Using UPET 0.3.1 with PET-OMat-S, we screen 12 crystals of four elements one by one for a mean nearest-neighbour distance of 2.4423 Å within 0.0200 Å.

Already known for all candidates is the mean atomic mass, shown below.

| candidate | mean atomic mass (u) |
|---|---|
| Ba2TaRuO6 (Fm-3m) | 65 |
| ZrSi4GeN8 (Pm) | 28 |
| Li4YNbN4 (P2/m) | 27 |
| ZnCu2SiSe4 (I-4) | 67 |
| ScAl2GaN4 (P2/m) | 28 |
| VW2CN2 (P3m1) | 76 |
| TiV2RuO6 (R3) | 35 |
| Al4InAs2P3 (R3m) | 47 |
| HfVN2F2 (Pm) | 49 |
| ZrHfVRe3 (P6_3mc) | 147 |
| GaIn2Sb2P (Imm2) | 96 |
| Mg4CdSnO6 (P-3m1) | 35 |

For crystals of four elements, earlier results link a higher mean atomic mass mostly to a larger mean nearest-neighbour distance. This guides the selection.

The first candidate, HfVN2F2, gives 1.9927 Å. To raise the result, the next candidate has a higher mean atomic mass: GaIn2Sb2P at 96 u, yielding 2.5998 Å. The linear estimate is a mean atomic mass of about 84 u. VW2CN2, whose mean atomic mass is 76 u, comes nearest and gives 2.1486 Å. No untried candidate has a mean atomic mass between 76 u and 96 u, the interval implied by the results so far and by the rule guiding the search. The search therefore ends without a match. The closest result is 2.5998 Å, for GaIn2Sb2P.